The question addressed here is what share of N replaced by As gives AlN (wurtzite) a lattice parameter a of 3.12 Å, allowing a deviation of 0.04 Å. It is answered by calculations with PBEsol in VASP 6.6.1. Only the following settings can be computed: 0, 16.7, 50, 83.3 and 100 %.

The value obtained at 83.3 %, the starting point, is 3.85 Å. The result lies too high, and one run alone does not indicate the direction of change. A second calculation at 50 % yields 3.54 Å.

A linear estimate from the last two results places the target near 5 %, so the next run is made at 0 %, yielding 3.11 Å. The tolerance is satisfied with this run, which concludes the search after three runs.